Screening films with (100) faces for a target ionisation energy

The search covers 15 films with (100) faces, with the goal of an ionisation energy of 6.7 eV within 0.1 eV. One candidate at a time is calculated with HSE06, run in VASP. The geometries of the crystals come from an earlier relaxation with PBE. The table below gives the band gap of each candidate, taken from earlier calculations.

```
candidate       crystal structure                    film  band gap (eV)
K4NaCl5(100)                 C2/m                  19.1 Å           4.69
LaCuSeO(100)               P4/nmm                   8.1 Å           2.38
Zn4CdTe5(100)               I-4m2                   8.9 Å           2.40
Si3S2O4(100)                    –   8 Å, S at the surface           5.84
In3AsP2(100)                I-4m2                   8.5 Å           1.70
ZrHfTi2O8(100)              I-4m2                  10.2 Å           4.54
SiGeO4(100)                  P2_1                  13.2 Å           2.71
TiO2(100)                       –   9 Å, O at the surface           3.91
Si2Ge(100)                  I-4m2         7.9 Å, H-capped           1.93
Si3Se2O4(100)                   –  8 Å, Se at the surface           4.61
ZrO2(100)                P4_2/nmc                  16.3 Å           5.00
Al5AsP4(100)                  I-4                  13.2 Å           1.04
Al5As2P3(100)                   –  8 Å, As at the surface           2.05
Si2Sn(100)                   C2/m        18.5 Å, H-capped           1.11
LaVO4(100)               I4_1/amd                  11.3 Å           4.34
```

Previous work on films with (100) faces indicates that a larger band gap usually accompanies a higher ionisation energy. This relation helps decide which candidate to try next.

The first candidate is LaCuSeO(100), and its ionisation energy comes out as 4.3 eV. As the result falls short of the target, we turn to a crystal with a larger band gap, namely ZrO2(100) (5.00 eV), which yields 6.7 eV. This crystal meets the requirement, and the search is complete after two runs.